# Target volume per atom of RbTlF3 (Fm-3m): scan over compressive stress along z

The question was at which compressive stress along z the volume per atom of RbTlF3 (Fm-3m) would come to 20.65 Å³, with a tolerance of 0.03 Å³. Calculations with PBEsol in the unnamed code were used to answer it. Calculations were possible only at -1, 0, 2 and 3 GPa, so the search was restricted to these settings.

The search began with a run at 0 GPa and a result of 21.11 Å³.

The value was above the target. Since a single run gave no direction, we tried 3 GPa next, which gave 20.63 Å³.

This was within the tolerance, and the search ended there.

Interpolating between the runs, exactly 20.65 Å³ would have been reached at about 2.88 GPa.